This section determines the thickness of a film with (0001) faces at which the mean nearest-neighbour distance of TiZnO3 (R-3) reaches 1.879 Å, within 0.001 Å. The answer is obtained from PBEsol calculations in Quantum ESPRESSO. The available runs are restricted to the settings 4.6, 9.2, 13.8 and 18.4 Å.

At 18.4 Å, the first run yields 1.893 Å. Because the initial run was made at the extreme setting and its value was too high, the search could continue in one direction only. At 13.8 Å the value is 1.891 Å.

Since the last step did not go far enough, the setting is advanced to 9.2 Å, which yields 1.886 Å. The last step brought the result closer without reaching the target. A further step to 4.6 Å gives 1.879 Å. This lies within the tolerance, and the search is complete after four runs.